### Finding the pressure that gives V2ZnO6 (C2/m) the wanted minimum direct gap

At which pressure does the minimum direct gap of V2ZnO6 (C2/m) reach 2.221 eV, within 0.007 eV? I answer this question with PBEsol calculations in GPAW 26.7.0. The settings at which I am able to carry out runs are 0, 2, 4, 6 and 8 GPa.

I begin at 6 GPa, which gives 2.109 eV.

That is too low, and a single run does not tell me which way to go, so I make a second run at 8 GPa. It gives 2.085 eV.

Since the last step took me further from the target, the next run is at 2 GPa, on the other side. It yields 2.159 eV.

The direction was right and the step too small. At 0 GPa, further on, the value is 2.222 eV.

That meets the tolerance, and the search is complete.

For reference, here are all the runs from this section, in the order I carried them out.

```
pressure (GPa),minimum direct gap (eV)
6,2.109
8,2.085
2,2.159
0,2.222
```